Density of TiNb5AlRu7 (Amm2) as a function of strain along [010] under uniaxial stress

Question: at which strain along [010] under uniaxial stress does the density of TiNb5AlRu7 (Amm2) reach 9.47 g/cm³, within 0.01 g/cm³? Calculations with PBE in the unnamed plane-wave code answer it. Only the following settings are available: 0, +1, +2 and +3 %.

First run: 0 %, giving 9.56 g/cm³. Because stretching a crystal usually lowers its density and the current value is too high, the next setting to try is +1 %. This yields 9.53 g/cm³.

Draw a straight line through the last two results. It meets the target at roughly +3.0 %. Next run: +3 %, giving 9.47 g/cm³. That meets the tolerance, and the search stops after three runs.